# A target density among crystals of two elements

I wanted one of 11 crystals of two elements with a density of 4.533 g/cm³, within 0.400 g/cm³. The candidates were calculated one by one with vdW-DF-cx in SIESTA 5.4.2. These are the candidates, along with their mean atomic mass, which is already known:

```
candidate,structure,mean atomic mass (u)
V3Zn,Pmm2,55
ZnTe,zinc blende,96
CaAl2,cubic Laves,31
SnCl4,P2/c,52
NbAl3,I4/mmm,43
WS2,Pa-3,83
NbW,Cmme,138
PtGe,NiAs type,134
Rh2Bi,antifluorite,138
CuAu,CsCl type,130
MgAu,CsCl type,111
```

The earlier results for crystals of two elements point to a trend: a higher mean atomic mass mostly goes along with a higher density. That's what guides the choice here.

1. Rh2Bi comes first, at 11.542 g/cm³.
2. That's above the target. Next is V3Zn, whose mean atomic mass is lower at 55 u, and it gives 6.848 g/cm³.
3. Since the result is above the target, I picked a crystal with a lower mean atomic mass, CaAl2 with 31 u, and got 2.466 g/cm³.
4. The linear estimate from the last two results is a mean atomic mass of about 42 u. NbAl3 comes closest among those left, with 43 u, and gives 4.546 g/cm³.

This crystal fits 4.533 g/cm³, which means the search is over after four runs.